**A numerical search through crystals that contain iron for a wanted density of states near the Fermi level**

The question is which of 9 crystals that contain iron has a density of states near the Fermi level of 0.94 states/eV per atom, within 0.03 states/eV per atom. I calculate the density of states near the Fermi level for one candidate at a time with PBEsol in Quantum ESPRESSO.

Before starting, I collect the known mean nearest-neighbour distance of each candidate from earlier calculations in a table.

```
candidate           mean nearest-neighbour distance (Å)
Ti2Fe (I4/mcm)                                     2.49
Fe2NiPd (Pmm2)                                     2.53
V4Fe4N (Imm2)                                      1.99
SrFe2P2 (I4/mmm)                                   2.37
Sr2FeCuO6 (Fm-3m)                                  2.03
FeB4 (Pnnm)                                        1.76
FeCoNi (Imm2)                                      2.44
FeNi2Pd (R3m)                                      2.49
MnFeNi5Pd (P4/mmm)                                 2.47
```

For crystals that contain iron, earlier results show the mean nearest-neighbour distance and the density of states near the Fermi level mostly rising together: a larger mean nearest-neighbour distance, a higher density of states near the Fermi level. I choose the candidates with this in mind. I begin with Ti2Fe and obtain a density of states near the Fermi level of 1.14 states/eV per atom. Since the result exceeds the target, I choose SrFe2P2, with a smaller mean nearest-neighbour distance of 2.37 Å. It yields 0.47 states/eV per atom. Linear estimate from the last two results: the target at a mean nearest-neighbour distance near 2.45 Å. The closest remaining candidate is FeCoNi, with 2.44 Å, and it yields 1.09 states/eV per atom. Search closed without a match. From the results so far and the rule that guided the search, the wanted crystal should have a mean nearest-neighbour distance between 2.37 Å and 2.44 Å, but none of the untried candidates falls in that range. The closest result was that of FeCoNi, at 1.09 states/eV per atom.